# Searching point defects in crystals that contain selenium for a wanted change in volume per atom

The task here is to pick out, from 9 point defects in crystals that contain selenium, one with a change in volume per atom of 9.01 % to within 0.09 %. The change in volume per atom is calculated one crystal after another, using r2SCAN+D3(BJ) in the unnamed code.

We already have the distance to the site's neighbours for all candidates from earlier calculations:

| candidate | crystal structure | defect | mean distance to neighbours (Å) |
|---|---|---|---|
| ZrSn3Se8 | P2/m | Al-doped, cell of 36 atoms | 2.60 |
| Ga8Se5S3 | P3m1 | Sn-doped, cell of 48 atoms | 2.64 |
| Ga3InTeSe3 | P3m1 | Cl-doped, cell of 32 atoms | 2.63 |
| WSe2 | P6_3/mmc | C-doped, cell of 24 atoms | 2.02 |
| Zr2Sn2SeS7 | P3m1 | 14.3% Br | 2.79 |
| SnSe2 | CdI2 type | Lu-doped, cell of 27 atoms | 2.78 |
| TiMoSe2S2 | P3m1 | P-doped, cell of 24 atoms | 2.39 |
| MoSe2 | P6_3/mmc | 25% La | 2.92 |
| AlSe | P6_3mc | As-doped, cell of 48 atoms | 2.39 |

Among point defects in crystals that contain selenium, a larger distance to the site's neighbours has mostly gone with a larger change in volume per atom in earlier results, so the search uses that as a guide.

Candidate 1 is Cl-doped Ga3InTeSe3, with a change in volume per atom of 0.49 %.

That's too low, so next is a crystal with a larger distance to the site's neighbours: MoSe2 with 25% La, at 2.92 Å. It gives 8.97 %.

This result fits, so this crystal is the answer and the search ends.